## A hunt through crystals that contain lead for a given formation energy

Which of 13 crystals that contain lead has a formation energy of −0.451 eV/atom, within 0.100 eV/atom? We calculate the formation energy for one candidate at a time, with PBE in VASP.

Here are the candidates with their mean atomic mass, which is already known.

```
candidate    structure  mean atomic mass (u)
V2Ni2Pb         Pmc2_1                  85.3
HgPdPb4           I422                 189.3
Li2PbO3           C2/c                  44.8
SiPb2             Imm2                 147.5
Pb4Te2SeS           C2                 149.4
Ge6SnPb             Pm                  95.2
Ba2Hf3PbO9      P4/mmm                  77.4
ZrHfTiPb3O9         Cm                  72.2
Cd4Pb2TeS5        P3m1                  96.0
GePbSe4           Cmmm                  99.3
SnPbTeS           Pmm2                 121.4
Cd3PbSeS3         P3m1                  89.9
HgSnPb4Te6       P-3m1                 159.5
```

Earlier results for crystals that contain lead show a pattern. Those with a higher mean atomic mass mostly have a higher formation energy. This guides the choice of the next candidate.

The first candidate is HgSnPb4Te6. Its formation energy comes out at −0.310 eV/atom. The result is above the target. We turn to a crystal with a lower mean atomic mass: Pb4Te2SeS, at 149.4 u. Its result is −0.453 eV/atom. That is close enough to −0.451 eV/atom. The search among the crystals ends here.